### Which of the crystals that contain nickel has the wanted density

Goal: a density of 7.1 g/cm³, with a tolerance of 0.2 g/cm³. Candidates: 13 crystals that contain nickel. Method: r2SCAN in VASP 6.6.1, one crystal per run. Candidates with their known mean atomic mass:

| candidate | structure | mean atomic mass (u) |
|---|---|---|
| Co3NiRu | R3m | 67.31 |
| NbAlNiRu | P4mm | 69.91 |
| Fe3Ni4Ir2 | Fmm2 | 87.42 |
| MgGaNi2 | Heusler | 52.85 |
| Al6Ni5Rh | P4/mmm | 46.52 |
| Ni4Si3Ge | R3 | 48.96 |
| Ni2Pd | P-3m1 | 74.60 |
| Ni3Cu3Sn2 | Pm | 75.52 |
| Ni2PbO3 | Cmmm | 62.10 |
| Nb2Co3Ni | P6_3/mmc | 70.22 |
| NiSi | Pnma | 43.39 |
| NiAg3 | Cu3Au type | 95.58 |
| MnFeNi4Pt2 | Pmmm | 91.96 |

Among crystals that contain nickel, those with a higher mean atomic mass mostly have a higher density, according to earlier results. The choice follows that.

First up: NbAlNiRu. Result: 8.3 g/cm³.

To bring the value down, the next candidate has a lower mean atomic mass: Ni2PbO3 (62.10 u). It returns 7.6 g/cm³.

Linear estimate from the last two results: a mean atomic mass near 56.52 u. Of the remaining candidates, MgGaNi2, at 52.85 u, comes nearest. Result: 7.0 g/cm³.

This is the crystal that was looked for.